# Searching among crystals of space group P-62m for a given elastic constant C33

The search concerns 8 crystals of space group P-62m, and the goal is an elastic constant C33 of 66.95 GPa, within 9.00 GPa. With PBEsol in VASP, the candidates are calculated one at a time.

Each candidate has a formation energy known from earlier calculations. These values appear in the following table.

| candidate | formation energy (eV/atom) |
|---|---|
| NaSrP | -0.813 |
| Zr3Al3Cu2Rh | -0.592 |
| K5AgTe3 | -0.757 |
| Zr3Al3Cu2Pt | -0.664 |
| NaSrSb | -0.840 |
| Cu2Si | -0.050 |
| TaPdSi | -0.612 |
| InPd5 | -0.309 |

Previous results for crystals of space group P-62m indicate that a higher formation energy mostly comes with a higher elastic constant C33. Candidates are chosen with this in mind.

1. The first candidate is NaSrP, whose elastic constant C33 comes out at 89.41 GPa.
2. Since the value exceeds the target, the search moves to NaSrSb, whose formation energy of -0.840 eV/atom is lower. Its result is 66.98 GPa.

The crystal sought is therefore this one, found within the tolerance of the target after two runs.